Finding the strain along [11-20] under uniaxial stress that gives Si5Ge (P3m1) a chosen uniaxial stress

This part searches for a value of the strain along [11-20] under uniaxial stress that brings the uniaxial stress of Si5Ge (P3m1) to 3.190 GPa. Results within 0.400 GPa count as a match. The method is LDA, and the program is GPAW. Results can be computed for -2.4, -1.2, +1.2 and +2.4 %, but not for any other setting.

The search begins at -2.4 %. Here the result is -3.845 GPa. So far the result is too low. Since more stretching needs more tensile stress, the next setting should be -1.2 %. The run with -1.2 % gives -2.053 GPa. A linear estimate from the last two runs puts the target near +2.3 %. The closest setting I can use is +2.4 %. The result there is 3.450 GPa. The target of 3.190 GPa is met within the tolerance. The search took three runs.